### Target volume per atom for NbW (Cmmm): a search over pressure

Using VASP with PBE, the search determines the pressure at which the volume per atom of NbW (Cmmm) equals 16.32 Å³, within a tolerance of 0.04 Å³. Calculations are limited to a fixed set of settings, namely 0, 3, 6, 9 and 12 GPa.

At 0 GPa, the starting point, the result is 16.93 Å³. The latest result is too high. The next setting is taken from the side indicated by the fact that pressure lowers the volume per atom, so the search proceeds to 3 GPa, where the value is 16.72 Å³. A straight line through the last two runs reaches the target at about 8.7 GPa. The nearest available setting is 9 GPa, which gives 16.34 Å³. This meets the target within the allowed tolerance, and the search ends with three runs in total.